The aim was to find, among 15 crystals of space group R-3m, a crystal whose density is 4.2 g/cm³ to within 0.4 g/cm³. Each candidate was calculated separately using SevenNet-0 in SevenNet. The mean atomic mass is already known for all candidates:

| candidate | mean atomic mass (u) |
|---|---|
| ZnCdTe2 | 108.25 |
| Mg2ZnCdO4 | 36.30 |
| Zr3Sn3N8 | 52.99 |
| HfTiN2 | 63.59 |
| Na4LiF5 | 19.39 |
| TiTaW2Mo4 | 122.54 |
| Ge2SeS | 64.07 |
| FeNi3 | 57.98 |
| Sn2SeS | 87.11 |
| CuSbS2 | 62.36 |
| ScCuF4 | 30.75 |
| KCrS2 | 38.80 |
| Sc3Al2N5 | 25.89 |
| Hf2NO | 96.75 |
| Pb2SeS | 131.36 |

For crystals of space group R-3m, previous results indicate that the mean atomic mass and the density tend to rise together: where the mean atomic mass is higher, the density is mostly higher as well. This informs the order of candidates. Starting with Ge2SeS, the result is 4.9 g/cm³. That is too high, so the next candidate should have a lower mean atomic mass: FeNi3, at 57.98 u. It gave 8.8 g/cm³. The rule of thumb failed for FeNi3, whose result lies further from the target. Clearly the mean atomic mass is not the only influence. Since the result is above the target, I chose a crystal with a lower mean atomic mass, namely Na4LiF5 (19.39 u), which gave 2.7 g/cm³. Draw a straight line through the last two points. It reaches the target at a mean atomic mass of roughly 28.88 u. ScCuF4, at 30.75 u, is the closest match left. It gives 4.1 g/cm³. With this result, the crystal sought has been found, after four runs.